Among 10 crystals of four elements, we look for a maximum zone-centre phonon frequency without LO shift of 532 cm⁻¹ within 20 cm⁻¹, computing each candidate with r2SCAN in the unnamed code. For each candidate, the mean nearest-neighbour distance is known from earlier calculations. The table lists these values.

```
candidate	structure	mean nearest-neighbour distance (Å)
Li6BrClO2	P4/mmm	2.10
Y2CdSiO6	R-3	1.93
Zn4SiGeO8	I-4	1.77
BeCdSi2As4	I-4	2.36
AlGaIn2P4	Cm	2.41
ScPb2SbO6	Amm2	2.08
SrTiNiAs2	I-4m2	2.63
HfPtRuSi2	I-4m2	2.46
Sc3AgAs2Se2	P-4m2	2.61
Al3Ga3SbAs5	P3m1	2.47
```

Among crystals of four elements, a larger mean nearest-neighbour distance has mostly gone together with a lower maximum zone-centre phonon frequency without LO shift in earlier results, and the search makes use of this.

The first candidate is SrTiNiAs2, and its maximum zone-centre phonon frequency without LO shift comes out as 316 cm⁻¹.

The result lies below the target. We move to a smaller mean nearest-neighbour distance and choose BeCdSi2As4 (2.36 Å), which yields 472 cm⁻¹.

This is too low, so we take a crystal with a smaller mean nearest-neighbour distance next: ScPb2SbO6, whose mean nearest-neighbour distance is 2.08 Å. It gives 727 cm⁻¹.

Too high. Next comes Li6BrClO2, with a larger mean nearest-neighbour distance of 2.10 Å. We obtain 571 cm⁻¹.

After four runs, we stop the search. Judging from the results and the rule that guides the search, the wanted crystal has a mean nearest-neighbour distance between 2.10 Å and 2.36 Å. No remaining candidate has a mean nearest-neighbour distance in this interval. Of the computed crystals, Li6BrClO2 comes closest, with 571 cm⁻¹.